## Identifying a crystal with a specified density among crystals of space group P3m1

The aim of this search is to find which of 11 crystals of space group P3m1 has a density of 6.05 g/cm³, within 0.10 g/cm³. The density is calculated for one candidate at a time with rVV10 in the unnamed plane-wave code.

For all candidates the mean atomic mass is available in advance. The values are as follows.

| candidate | mean atomic mass (u) |
|---|---|
| Pt3Te2Se4 | 128.48 |
| Ga2NCl | 47.23 |
| GeSnSe2S2 | 68.90 |
| WSnTe4 | 135.49 |
| VTeS | 70.20 |
| Zr4Te3Se3S2 | 87.39 |
| Ti2WTe2Se2S2 | 84.09 |
| WMo3Te3Se5 | 104.11 |
| HfTiTe2Se2 | 106.58 |
| Ga3GeSbS7 | 52.33 |
| SnGeSiC | 57.86 |

The choice among the candidates draws on earlier results for crystals of space group P3m1, in which those with a higher mean atomic mass mostly also have a higher density.

The first candidate is WMo3Te3Se5, whose density comes out as 7.45 g/cm³. The result lies above the target. Accordingly, Ti2WTe2Se2S2 was selected, whose mean atomic mass of 84.09 u is lower. Its calculation yielded 6.01 g/cm³. This crystal is therefore the one sought, and the search is concluded after two runs.